**Searching crystals of space group P-42m that contain phosphorus for a given effective electron mass**

Which of these 8 crystals of space group P-42m that contain phosphorus reaches an effective electron mass of 0.060 mₑ, to within 0.010 mₑ? Candidates were calculated one by one, PBE in VASP 6.6.1.

Known band gaps from earlier calculations, per candidate:

| candidate | band gap (eV) |
|---|---|
| Al4Sb2AsP | 0.65 |
| Li3PSe2S2 | 1.90 |
| Mg3Cd3P4 | 0.32 |
| Al4SbAs2P | 0.63 |
| Al4SbAsP2 | 0.58 |
| AlIn7P8 | 0.73 |
| Al6GaBP8 | 1.29 |
| B4Sb2AsP | 0.76 |

Earlier results for crystals of space group P-42m that contain phosphorus show that those with a larger band gap mostly have a larger effective electron mass. That guides the choice here. The first run, for Al6GaBP8, gives 0.230 mₑ. Since the value is too high, a smaller band gap is needed. AlIn7P8, with 0.73 eV, gives 0.061 mₑ. This crystal meets the target within the tolerance. Total: two runs.